Task: find the biaxial strain in its plane at which the film height of Bi5SbTe8Se (single layer) reaches 7.659 Å, within 0.020 Å. Calculations with PBEsol in VASP 6.6.1 answer this. Runs are possible only at -2, -1, 0, +1 and +2 %.

At 0 %, the first result is 7.492 Å.

The value falls short of the target. To find the direction, a second run is made at -1 %. Result: 7.574 Å.

Drawing a straight line through the last two results puts the target at about -2.0 %. The run at -2 %, the nearest setting, gives 7.657 Å.

Close enough to 7.659 Å. The search stops after three runs.

Below, each run from the text above appears in sequence.

| strain (%) | height (Å) |
|---|---|
| 0 | 7.492 |
| -1 | 7.574 |
| -2 | 7.657 |